## Search for a target density of states near the Fermi level in a set of crystals that contain iron

The aim is to find, among 14 crystals that contain iron, a crystal whose density of states near the Fermi level is 0.74 states/eV per atom to within 0.04 states/eV per atom. Candidates are calculated one after another using r2SCAN+rVV10 in the unnamed code. The table below gives the known mean atomic mass for every candidate.

```json
[
  {"candidate": "AlFeCo2", "structure": "Heusler", "mean atomic mass (u)": 50.17},
  {"candidate": "Mn2Fe2Ni5Pt", "structure": "P4mm", "mean atomic mass (u)": 71.01},
  {"candidate": "Fe4Co3Ni", "structure": "Im-3m", "mean atomic mass (u)": 57.36},
  {"candidate": "TiFePb2O6", "structure": "P4/mmm", "mean atomic mass (u)": 61.41},
  {"candidate": "Nb2Fe3Mo", "structure": "R-3m", "mean atomic mass (u)": 74.88},
  {"candidate": "Cr3Fe3Ir2", "structure": "P-6m2", "mean atomic mass (u)": 88.50},
  {"candidate": "TmInFe2", "structure": "Heusler", "mean atomic mass (u)": 98.86},
  {"candidate": "Fe7Ni2", "structure": "P-31m", "mean atomic mass (u)": 56.48},
  {"candidate": "FeCo3", "structure": "Cu3Au type", "mean atomic mass (u)": 58.16},
  {"candidate": "Al5Fe3", "structure": "P4/mmm", "mean atomic mass (u)": 37.81},
  {"candidate": "YFe2Si2", "structure": "I4/mmm", "mean atomic mass (u)": 51.35},
  {"candidate": "SrLaFe2O5", "structure": "P4/mmm", "mean atomic mass (u)": 46.47},
  {"candidate": "FeBr2", "structure": "CdI2 type", "mean atomic mass (u)": 71.88},
  {"candidate": "FeIr3", "structure": "Cu3Au type", "mean atomic mass (u)": 158.13}
]
```

Previous calculations on crystals that contain iron show that a higher density of states near the Fermi level is mostly found together with a higher mean atomic mass. The next candidate is chosen with this in mind.

Calculation begins with FeBr2, which gives 0.82 states/eV per atom.

The last value being too high, Mn2Fe2Ni5Pt follows, with a lower mean atomic mass of 71.01 u. It returns 0.74 states/eV per atom.

Since the value is sufficiently close to the target of 0.74 states/eV per atom, this is the crystal that was being looked for. The search required two runs.